### Finding the biaxial strain in the (001) plane that gives BaSrZrSnO6 (F-43m) a wanted in-plane stress

The question is which biaxial strain in the (001) plane gives BaSrZrSnO6 (F-43m) an in-plane stress of −3.8 GPa, allowing a deviation of 0.8 GPa. I answer it with GPAW, at the LDA level. The available settings are limited to -2, -1, +1 and +2 %. No other settings can be run.

I start at −2 % and obtain −8.3 GPa. I next try +1 %, because the current value is too low and more stretching needs more tensile stress. The run gives 3.5 GPa. The linear estimate through the last two points is −0.9 %. Taking the nearest available setting, −1 %, I obtain −3.9 GPa. This is within the tolerance, so I stop here.